## Shear strain between [11-20] and [0001] needed for a given mean nearest-neighbour distance in Ni4Si3Ge (R3)

At which shear strain between [11-20] and [0001] does the mean nearest-neighbour distance of Ni4Si3Ge (R3) reach 2.350 Å, within 0.001 Å? Calculations with PBEsol in VASP answer this. Calculations can be done for 0, +1.2, +2.4 and +3.6 % and for no other setting.

The first run, at 0 %, gives 2.360 Å. The first run sat at the edge of the available settings. Its value came out too high. All remaining candidates lie on one side, and +2.4 % is next. It yields 2.355 Å. Not far enough yet. Continuing in the same direction to +3.6 % gives 2.350 Å. This result meets the target. The search stops after three runs.